## Data on SrIn2Pt (Cmcm): work function versus thickness of a film with (001) faces

Calculations with PBEsol in SIESTA were used to determine at which thickness of a film with (001) faces the work function of SrIn2Pt (Cmcm) comes to 3.49 eV, within 0.01 eV. The crystal structures used here had been relaxed beforehand with PBE. Runs are available at 4, 8, 12 and 16 Å and at no other settings, which means the setting in question can only be one of these.

A first calculation at 16 Å yields 3.68 eV. The first run sat at one end of the available settings, and its value came out too high. That left settings on one side only, so the search moved to 12 Å, which gave 3.67 eV. The result moved toward the target without reaching it, so the search goes on to 8 Å, where the value is 3.49 eV. Since the value is within the tolerance, the search ends at this run, having used three runs in total.